The aim is to find, among 9 films that contain phosphorus, one with an ionisation energy of 5.06 eV (tolerance 0.03 eV). Each candidate is calculated in turn with PBEsol+D3(BJ) in SIESTA. All crystal structures had been relaxed with PBEsol before these calculations. From earlier calculations, the candidates have the following band gaps:

\begin{tabular}{lrrr}
\hline
candidate & crystal structure & film & band gap (eV) \\
\hline
Ga3As2P(100) & Pmn2\_1 & 7.9 Å & 1.060 \\
GaIn2P3(100) & I-4m2 & 8.1 Å & 1.140 \\
In5As2P3(11-20) & R3m & 8.4 Å & 1.234 \\
GaInP2(100) & Pmn2\_1 & 8.0 Å & 1.303 \\
AlP(11-20) & wurtzite & 17.4 Å & 1.715 \\
Ga2InSb2P(100) & I-4m2 & 4.3 Å & 0.410 \\
Ga4InSb4P(010) & Cm & 8.6 Å & 0.755 \\
Ga2AsP(11-20) & R3m & 5.9 Å & 0.228 \\
In5Sb3AsP(11-20) & R3m & 6.7 Å & 0.309 \\
\hline
\end{tabular}

Earlier results for films that contain phosphorus show that those with a larger band gap mostly have a higher ionisation energy, which guides the choice. We start with In5Sb3AsP(11-20), which gives 4.72 eV. Since the value is too low, we pick Ga3As2P(100) with its larger band gap (1.060 eV) and obtain 5.02 eV. By a straight line through the last two results, the target lies at a band gap of about 1.160 eV. The closest remaining crystal, GaIn2P3(100) (1.140 eV), gives 5.08 eV. This lies close enough to the target of 5.06 eV, which makes this crystal the answer.